To find the strain along [0001] under uniaxial stress giving Ga5As2P3 (R3m) a uniaxial stress of 0.8 GPa (tolerance 0.2 GPa), a series of PBEsol calculations was run in VASP. Permitted settings for the runs: -1, -0.5, +0.5 and +1 %.

Run 1 at -0.5 % gives -0.7 GPa. So far the value is too low. It is known that more stretching needs more tensile stress. The next setting is therefore +1 %, which gives 1.5 GPa. A straight line through the last two runs reaches the target at about +0.52 %. The nearest available setting is +0.5 %, which gives 0.7 GPa. The deviation from the target is within the tolerance, which ends the search.